## Tuning the band gap of BaSrTi2O6 (Amm2) by shear strain between [010] and [001]

Looking for the shear strain between [010] and [001] that gives BaSrTi2O6 (Amm2) a band gap of 2.134 eV (within 0.010 eV). Using PBE in CP2K 2026.2. The available settings are 0, +1.2, +2.4 and +3.6 %. Nothing in between can be run.

At +3.6 % the value is 1.893 eV. The value from the first run was too low. That run was already at an end of the available settings. So the search moves to the one side left. Next is +2.4 %, with 2.003 eV.

By a straight line through the last two points, the target lies at about +1.0 %. The run at +1.2 %, the closest setting available, gives 2.083 eV. From a straight line through the last two results: about +0.4 %. Nearest setting, 0 %, gives 2.128 eV. This meets the target of 2.134 eV. Done after four runs.

The runs above, listed in order:

```json
[
  {"strain (%)": 3.6, "band gap (eV)": 1.893},
  {"strain (%)": 2.4, "band gap (eV)": 2.003},
  {"strain (%)": 1.2, "band gap (eV)": 2.083},
  {"strain (%)": 0, "band gap (eV)": 2.128}
]
```